We have 15 films that contain oxygen and want one whose electron affinity is 1.467 eV, plus or minus 0.200 eV. One candidate at a time, we calculate it with LDA in Quantum ESPRESSO 7.5. The structures weren't relaxed again. They had been relaxed with r2SCAN before.

So before starting, here is the band gap of each candidate, as found in earlier calculations.

| candidate | crystal structure | film | band gap (eV) |
|---|---|---|---|
| LiScO2(001) | P4_12_12 | 9.9 Å | 3.4 |
| CsClO3(11-20) | R3m | 12.7 Å | 5.2 |
| HfO2(100) | Pca2_1 | 10.4 Å | 4.1 |
| MgScGaO4(11-20) | R3m | 4.9 Å | 3.0 |
| V2O5(100) | Pmmn | 7.1 Å | 2.0 |
| SiGeO4(001) | P-42_1m | 5.6 Å | 2.9 |
| NaReO4(001) | I4_1/a | 11.5 Å | 3.5 |
| NaSbO2(001) | C2/c | 10.9 Å | 1.7 |
| ScOF(010) | P2_1/c | 5.1 Å | 2.7 |
| BaGeO3(001) | P2_12_12_1 | 19.3 Å | 3.3 |
| SiO2(110) | C222_1 | 13.1 Å | 2.0 |
| MgZn2O3(010) | Imm2 | 19.4 Å | 1.5 |
| Al2Ge2O7(001) | C2/c | 13.7 Å | 3.4 |
| TaNO(001) | P2_1/c | 10.3 Å | 1.8 |
| MgO(10-10) | wurtzite | 5.7 Å | 3.0 |

Among films that contain oxygen, a larger band gap has mostly gone with a smaller electron affinity in earlier results, so we can use the band gap as a guide.

We start with NaReO4(001), and its electron affinity comes out at 4.872 eV. Too high. We go to a larger band gap and take CsClO3(11-20), whose band gap is 5.2 eV. That gives 1.359 eV. So this crystal is the match, and the search ends after two runs.